The pressure is sought at which Zr2TiVS8 (P-3m1) has a Sommerfeld coefficient of 3.39 mJ/(K²·mol of atoms) (tolerance 0.03 mJ/(K²·mol of atoms)). Runs are done with PBEsol+DMFT in w2dynamics. Relaxation of the structures had been done separately with r2SCAN+D3(BJ). The DMFT results are for the paramagnetic state at 600 K. The available settings are limited to 0, 1, 2 and 4 GPa, and no runs are possible in between.

The initial calculation is made at 2 GPa and returns 3.15 mJ/(K²·mol of atoms). The value falls short of the target. To establish which way to go, a run at 4 GPa follows. It gives 2.87 mJ/(K²·mol of atoms). A straight line through the last two runs reaches the target at about 0.3 GPa. The nearest available setting, 0 GPa, gives 3.53 mJ/(K²·mol of atoms). The last two runs, joined by a straight line, point to roughly 0.8 GPa. Run at 1 GPa: 3.39 mJ/(K²·mol of atoms). This agrees with the target within tolerance, which ends the search.

The table below lists all runs described above, in the order in which they were made.

| pressure (GPa) | Sommerfeld coefficient γ (mJ/(K²·mol of atoms)) |
|---|---|
| 2 | 3.15 |
| 4 | 2.87 |
| 0 | 3.53 |
| 1 | 3.39 |